The search covers 12 crystals of three elements. For each candidate, GPAW 26.7.0 calculates the minimum direct gap with PBEsol. The target is 1.2 eV, with a tolerance of 0.2 eV. Each candidate has a formation energy from earlier calculations. These values are collected in the following table.

```
candidate  structure  formation energy (eV/atom)
Rb5Br2Cl3       Immm                       -1.94
Cd3HgS4         P3m1                       -0.54
AlIn2As3        Imm2                       -0.28
Cd4TeSe3        Pmm2                       -0.51
CdPbSe2           Cm                       -0.41
TiGeO4          R-3m                       -2.27
Cu5AuI6         P3m1                       -0.23
KMgSb         P4/nmm                       -0.60
Cd4HgS5       P6_3mc                       -0.56
TiSi2O6         C222                       -2.83
ScAuO2      P6_3/mmc                       -2.24
Sb4N3F3         C2/m                       -0.58
```

Earlier results cover crystals of three elements. They show that a higher formation energy mostly comes with a smaller minimum direct gap. The workflow uses this to pick candidates. AlIn2As3 is calculated first. It gives 0.3 eV. This result is too low. The next candidate therefore has a lower formation energy. It is KMgSb, with a formation energy of -0.60 eV/atom. Its result is 1.3 eV. This crystal is the one that was looked for. The search ends here.